Crystals that contain arsenic with a chosen band gap

This entry searches 13 crystals that contain arsenic for one with a band gap of 1.13 eV, within 0.06 eV. Each candidate is calculated in turn with LDA in ABINIT. The structures used here come from an earlier relaxation with PBEsol. Below is the mean atomic mass of each candidate, known beforehand.

\begin{tabular}{lr}
\hline
candidate & mean atomic mass (u) \\
\hline
GaAlAs2 (P-4m2) & 61.64 \\
Al4SbAs3 (P3m1) & 56.81 \\
NaYAsBr (P4/mmm) & 66.68 \\
Ga2BSbAs2 (I-4m2) & 70.31 \\
MgSiAs2 (I-42d) & 50.56 \\
Ga4SbAs3 (P3m1) & 78.18 \\
PtAs2 (Pa-3) & 114.97 \\
In4Sb3As (P-4m2) & 112.44 \\
NaAsF4 (Cmcm) & 28.98 \\
NbAs (rock salt) & 83.91 \\
Al3InAs4 (P-43m) & 61.93 \\
Ca2AsCl (P3m1) & 47.63 \\
K4ZnAsP (R3m) & 46.81 \\
\hline
\end{tabular}

Among crystals that contain arsenic, a higher mean atomic mass has mostly gone with a smaller band gap in earlier results. That is a useful guide for picking the next candidate. A first calculation for NaYAsBr yields a band gap of 0.00 eV. That is too low, so the next candidate has a lower mean atomic mass: Ca2AsCl, with 47.63 u. It gives 1.55 eV. Drawing a straight line through the two latest results, the target should lie near a mean atomic mass of 52.79 u. The closest remaining candidate is MgSiAs2 (50.56 u), which yields 1.09 eV. This crystal is within the tolerance, and the search is complete.